This search goes through 10 crystals of space group P-4m2 to find one with a volume per atom of 27.25 Å³, within 0.70 Å³. The volume per atom is calculated with PBEsol in GPAW 26.7.0, one candidate at a time.

To guide the choice, the table below gives the known mean atomic mass for every candidate.

| candidate | mean atomic mass (u) |
|---|---|
| Hf3TiO8 | 59 |
| AlInP2 | 51 |
| GaIn5Bi6 | 158 |
| Al2PN | 25 |
| Cd2SeS | 84 |
| ZnCdTeSe | 96 |
| Na4InBH8Cl2O8 | 18 |
| K2AgBiSb2 | 106 |
| InNiSb2 | 104 |
| Ca2Si3Pb3 | 98 |

Since earlier results for crystals of space group P-4m2 show that a higher mean atomic mass mostly comes with a larger volume per atom, the mean atomic mass gives us a hint about where to look. First on the list is Hf3TiO8, which gives a volume per atom of 10.63 Å³. That falls short, so the next candidate is GaIn5Bi6, with a higher mean atomic mass of 158 u. Its result is 28.49 Å³. That is too high, so next is a crystal with a lower mean atomic mass: K2AgBiSb2, at 106 u. It gives 32.81 Å³. Here K2AgBiSb2 breaks the rule of thumb, since its result lies further from the target. This shows that mean atomic mass is not everything, so we keep searching. Because the result is too high, we choose Cd2SeS, whose mean atomic mass of 84 u is lower. Its result is 26.25 Å³. From the last two results, a linear estimate points to a mean atomic mass of roughly 87 u. We try ZnCdTeSe, whose mean atomic mass of 96 u is nearest, and obtain 27.84 Å³. Here we have found the crystal we wanted, after five runs.